## Effective hole mass of SnSeS (P3m1) as a function of number of layers

For SnSeS (P3m1), the number of layers that gives an effective hole mass of 1.15 mₑ within 0.04 mₑ is determined with LDA, using CP2K. The available settings are limited to 1, 2, 3 and 5 layers.

The first run, at 3 layers, gives 0.86 mₑ. This is too low, and one run does not show which way to go, so a second run is made at 5 layers. It gives 1.14 mₑ. The tolerance is met, and the search is concluded after two runs.